Question: at what thickness of a film with (110) faces is the ionisation energy of InSb (zinc blende) equal to 4.967 eV, within 0.010 eV? Method: HSE06 calculations with VASP. The crystal structures were relaxed beforehand with another method, r2SCAN. The choice is limited to 4.7, 7, 9.4 and 11.7 Å, the only settings at which runs can be made.

Start with 4.7 Å: the result is 5.195 eV.

The first result, taken at an end of the range, was too high. That leaves settings on one side only, so we go on with 9.4 Å, which yields 4.941 eV.

The target lies between the results at 4.7 Å and 9.4 Å, so we try 7 Å, which lies between them. It gives 4.971 eV.

This meets the target within the tolerance, and the search ends.

The table below lists all runs described above, in the order in which they were made.

| thickness (Å) | ionisation energy (eV) |
|---|---|
| 4.7 | 5.195 |
| 9.4 | 4.941 |
| 7 | 4.971 |